**KCuH3 (I4/mcm): finding the strain along [110] under uniaxial stress that gives a chosen transverse strain**

We seek the strain along [110] under uniaxial stress at which the transverse strain of KCuH3 (I4/mcm) comes to 1.208 %, within 0.100 %. Each run is a calculation with PBEsol in the unnamed code. Only the settings -2.4, -1.2, +1.2 and +2.4 % can be computed.

The first run, at +1.2 %, gives -0.663 %.

The value so far is too low. It is known that a crystal that is stretched in one direction usually shrinks across it. The next setting is therefore -2.4 %, on the side this points to. It gives 1.170 %. This lies within the tolerance. The search ends here.